## Strain along the line at right angles to a shortest lattice vector under uniaxial stress required for a given band gap in GaS (single layer)

For GaS (single layer), the strain along the line at right angles to a shortest lattice vector under uniaxial stress is varied until the band gap comes to 2.25 eV within 0.01 eV. Method: PBE, program: GPAW 26.7.0. Calculations can be carried out at -0.5, 0, +0.5 and +1 % and at no other settings.

The search begins at +0.5 %, which gives 2.30 eV. Result too high. A second setting, 0 %, is tested to fix the direction. It gives 2.35 eV. The last two runs, joined by a straight line, put the target near +1.00 %. At +1 %, the nearest available setting, 2.25 eV is obtained. This is within the tolerance, and the search ends.